The share of Zr replaced by Hf at which ZrZnO3 (R3c) has a lattice parameter c of 14.3187 Å (tolerance 0.0040 Å) is determined from a series of PBEsol calculations with VASP. Calculations are available only at 0, 25, 50, 75 and 100 %.

At 100 %, the calculation yields 14.2696 Å. The value from the first run, taken at the outermost setting, was too low. This left one side of the range open, and 50 % was tried next, with the result 14.3184 Å. This is within the tolerance of the target, and the search ends.